The question is which biaxial strain in the (100) plane gives CrWSi2Ge2 (Amm2) a mean nearest-neighbour distance of 2.5525 Å, allowing a deviation of 0.0020 Å. I answer it with VASP, at the PBE level. The available settings are limited to -2, -1, 0, +1 and +2 %. No other settings can be run.

At 0 % the result is 2.5902 Å. The value so far is too high. Since stretching a crystal usually moves its atoms apart, I move to −2 %, which gives 2.5511 Å. This result lies close enough to 2.5525 Å, and the search ends after two runs. If I interpolate between the runs, exactly 2.5525 Å falls at roughly −1.93 %.